## Biaxial strain in the (0001) plane required for a target elastic constant C44 in ZnGeN2 (R-3m)

The question here is at which biaxial strain in the (0001) plane the elastic constant C44 of ZnGeN2 (R-3m) reaches 43 GPa, within 1 GPa. Calculations with PBEsol in Quantum ESPRESSO 7.5 are used to answer it. Calculations can be run only at the following settings: -2.4, -1.2, 0, +1.2 and +2.4 %.

Starting at 0 %, the calculation gives 55 GPa.

That is above the target, but one point does not tell which way to go. A run at +2.4 % gives 43 GPa.

This meets the tolerance, and no further runs are needed.